# Among films that contain zinc, a crystal with the wanted electron affinity

Which of 11 films that contain zinc has an electron affinity of 3.21 eV, within 0.07 eV? The electron affinity is calculated with PBEsol in VASP, one candidate at a time.

For each candidate, the band gap is already known from earlier calculations and is given below.

| candidate | crystal structure | film | band gap (eV) |
|---|---|---|---|
| Zn2TeS(11-20) | R3m | 4.0 Å | 2.649 |
| Mg5ZnO6(010) | Cmmm | 12.7 Å | 2.391 |
| Mg2ZnCdO4(001) | – | 12 Å, Cd at the surface | 0.494 |
| ZnCdSe2(010) | Cm | 8.3 Å | 1.733 |
| ZnSb2O6(001) | P4_2/mnm | 4.7 Å | 0.975 |
| Zn5Te2Se3(100) | Imm2 | 4.1 Å | 2.422 |
| Zn4CdTe5(11-20) | R3m | 4.3 Å | 2.268 |
| MgZnCdTe3(10-10) | P6_3mc | 7.7 Å | 1.658 |
| Mg4ZnO5(110) | C2/m | 8.5 Å | 1.727 |
| ZnCdNF(11-20) | P3m1 | 6.8 Å | 0.150 |
| MgZn2CdS4(010) | Cm | 9.8 Å | 2.409 |

Since earlier results for films that contain zinc show that those with a larger band gap mostly have a smaller electron affinity, the band gap of each candidate offered a guide to where its electron affinity would lie. The search starts with Zn2TeS(11-20), which gives an electron affinity of 3.08 eV. This is below the target, and MgZn2CdS4(010) is chosen next for its smaller band gap of 2.409 eV. It yields 3.76 eV. According to a straight line through the last two results, a band gap of about 2.603 eV should meet the target. The closest of the remaining crystals is Zn5Te2Se3(100), with 2.422 eV, which gives 3.20 eV. This is the crystal sought, since its result meets the target of 3.21 eV.